The mean nearest-neighbour distance of Cd4SnTe2S3 (I4mm) should come to 2.6913 Å, within 0.0006 Å. The pressure that achieves this is sought with PBE in the unnamed code. At 0, 0.5, 1 and 1.5 GPa a run is possible, and at no other setting.

At 1 GPa, the first result is 2.6840 Å.
So far the result is too low, and pressure usually brings the atoms closer together. That points to 0.5 GPa, which gives 2.6881 Å.
From the last two runs, a linear estimate gives roughly 0.11 GPa. 0 GPa is the nearest setting on offer, and it yields 2.6916 Å.
Close enough to 2.6913 Å. The search stops after three runs.